The goal is a crystal with a formation energy of -0.912 eV/atom, within 0.060 eV/atom, from among 14 crystals of space group I4/mmm that contain nitrogen. Each candidate is computed separately using r2SCAN in VASP 6.6.1.

For each candidate, the mean nearest-neighbour distance is already available from previous calculations.

| candidate | mean nearest-neighbour distance (Å) |
|---|---|
| Sc4InN5 | 2.24 |
| Th2BiN2 | 2.62 |
| Nb4CN2 | 2.15 |
| CsN2 | 1.80 |
| KLi2BN2 | 1.85 |
| Zr2TaN3 | 2.23 |
| ZrTi2CN2 | 2.12 |
| YSc2AlN4 | 2.15 |
| ZrHf4N5 | 2.25 |
| Zr4HfC2N3 | 2.30 |
| TaW2N3 | 2.13 |
| Ti3CN2 | 2.12 |
| Sc3InN4 | 2.25 |
| Ta4CN2 | 2.16 |

The choice is guided by earlier results for crystals of space group I4/mmm that contain nitrogen. In these, a larger mean nearest-neighbour distance mostly accompanies a lower formation energy.

The first candidate is ZrTi2CN2. Its formation energy comes out as -1.587 eV/atom. This is too low, so a crystal with a smaller mean nearest-neighbour distance is next: KLi2BN2, with 1.85 Å. It gives -0.907 eV/atom. This crystal is the one sought, and the search ends.